**Search over pressure for a target density in ZnPbS2 (R-3m)**

At which pressure does ZnPbS2 (R-3m) attain a density of 6.900 g/cm³, within 0.030 g/cm³? The question was addressed by a series of PBE calculations in VASP. Runs can be carried out at 0, 2, 4 and 6 GPa and at no other settings.

Starting at 2 GPa gave 6.708 g/cm³. It is known that pressure raises the density. Because the current value is too low, 6 GPa was chosen next, and it yielded 7.038 g/cm³.

From a straight line through the last two points, the target is expected at approximately 4.3 GPa, so the nearest available setting, 4 GPa, was used next, giving 6.879 g/cm³. This is within the tolerance of the target, and the search was ended after three runs.